Identifying one of the crystals of three elements with a specified effective electron mass

Target for this search: an effective electron mass of 0.043 mₑ, within 0.010 mₑ, among 11 crystals of three elements. The candidates are calculated one by one with r2SCAN+D3(BJ) in VASP. For each candidate, the band gap is available from earlier work and is summarised here.

```
candidate                  band gap (eV)
Sb2TeSe2 (R-3m)                     0.50
MgMn2O8 (P-3m1)                     1.79
Sr2AuP (Heusler)                    0.81
CsCdF3 (cubic perovskite)           4.10
Bi4As2Se3 (P-3m1)                   0.51
PtSn2S6 (C2/m)                      1.54
AlIn7Se8 (Cm)                       1.04
P2Te2S (R-3m)                       0.46
ZnHgSe2 (P-4m2)                     0.39
Al4SbAs3 (P-43m)                    1.07
ZnSiN2 (P3m1)                       1.23
```

In earlier work on crystals of three elements, crystals with a larger band gap have mostly shown a larger effective electron mass. The next candidate is chosen with this in mind. The first calculation, for Al4SbAs3, yielded 0.203 mₑ. As the value is too high, the search moved to a smaller band gap, choosing Sr2AuP (0.81 eV). The calculation gave 0.164 mₑ. The result exceeds the target. The next candidate is therefore Bi4As2Se3, whose band gap is smaller at 0.51 eV. Its result was 0.109 mₑ. The value lies above the target. The next calculation was for P2Te2S, which has a smaller band gap (0.46 eV), and the result was 0.103 mₑ. Too high. Following the rule of thumb, ZnHgSe2 was chosen next for its smaller band gap of 0.39 eV, and it gave 0.044 mₑ. The result matches the target of 0.043 mₑ, so this is the crystal that was looked for. The search took five runs.